At which share of Se replaced by S does the density of Zn2TeSe (P3m1) come to 4.89 g/cm³, within 0.02 g/cm³? This question is answered here with PBE calculations in the unnamed code. Only the settings 0, 33.3, 66.7 and 100 % were available for the runs.

A first run was made at 66.7 % and gave 5.02 g/cm³.

This is too high, and one run alone does not show which way to go, so a second run was made at 33.3 %, which gives 5.16 g/cm³.

A straight line through the last two runs reaches the target at about 98 %, so the next run was made at the nearest available setting, 100 %, which gives 4.88 g/cm³.

This value is sufficiently close to the target, and so no further runs were needed.